### Share of Cu replaced by Pd as a handle on the mean nearest-neighbour distance of Cu3AsP (Pmm2)

Here's the question: at which share of Cu replaced by Pd does the mean nearest-neighbour distance of Cu3AsP (Pmm2) reach 2.364 Å, to within 0.002 Å? We answer it with PBEsol calculations in VASP 6.6.1. Here the choice is fixed in advance: a run is possible at 0, 16.7, 66.7, 83.3 and 100 % and at no other setting.

Starting with 83.3 %, the result is 2.370 Å. That's too high, and from one run we can't tell which way to move, so the next run is at 16.7 %. It gives 2.308 Å.

So the target lies between the results at 16.7 % and 83.3 %, and we try 66.7 %, in between. That gives 2.364 Å. That is within the tolerance, so we stop.